Which of 13 point defects in crystals that contain arsenic has a change in volume per atom of 3.9 %, within 0.2 %? The change in volume per atom is calculated with r2SCAN in GPAW, one candidate at a time. From earlier calculations, the distance to the site's neighbours of every candidate is already known.

| candidate | crystal structure | defect | mean distance to neighbours (Å) |
|---|---|---|---|
| Al2SbAs | R3m | Ge-doped, cell of 28 atoms | 2.4522 |
| In2SbAs | P-4m2 | 12.5% Zn | 2.5721 |
| AlAs | zinc blende | 6.25% Sn | 2.6702 |
| YCuAsP | P4/nmm | 25% Pb | 2.9491 |
| Al2GaIn3Sb3As3 | Cm | 16.7% Ge | 2.5986 |
| ZnSiAs2 | I-42d | 25% Ga | 2.4392 |
| Al3Ga2As5 | R3m | Ge-doped, cell of 30 atoms | 2.5168 |
| Al3AsP2 | P3m1 | Se-doped, cell of 24 atoms | 2.5288 |
| Ta2Nb2AsP3 | Cm | 16.7% Hf | 2.5993 |
| Al4GaAs5 | Cm | 25% Cd | 2.6283 |
| Ga3SbAs2 | P3m1 | Si-doped, cell of 36 atoms | 2.3902 |
| Al2GaAs3 | P3m1 | Si-doped, cell of 24 atoms | 2.4267 |
| Hf2SiAs3 | P-4m2 | Pb-doped, cell of 24 atoms | 2.8047 |

The choice rests on earlier results for point defects in crystals that contain arsenic, in which a larger distance to the site's neighbours mostly comes with a larger change in volume per atom. First up is Ta2Nb2AsP3 with 16.7% Hf, with a result of 1.0 %. Since the value is too low, Pb-doped Hf2SiAs3 follows, with its larger distance to the site's neighbours of 2.8047 Å. The result is 2.5 %. The result is too low. Next is YCuAsP with 25% Pb, whose distance to the site's neighbours is larger at 2.9491 Å, and it gives 3.9 %. This crystal is the one that was looked for, so the search ends here.